Finding the thickness of a film with (001) faces that gives HfO2 (rutile) the wanted ionisation energy

For HfO2 (rutile), we search for the thickness of a film with (001) faces that gives an ionisation energy of 5.223 eV, with a tolerance of 0.040 eV. The calculations use PBE in VASP. The available settings are 4.9, 8.1, 11.3 and 14.6 Å. Nothing in between can be computed.

Our starting point is 14.6 Å, with a result of 5.579 eV. The first run, at the outermost setting, gave a value that is too high. With that, the search can only move in one direction. Next comes 11.3 Å, with a result of 5.463 eV. We moved in the right direction but are not there yet. The next run, further on at 8.1 Å, gives 5.217 eV. That falls within the tolerance, so the search is finished.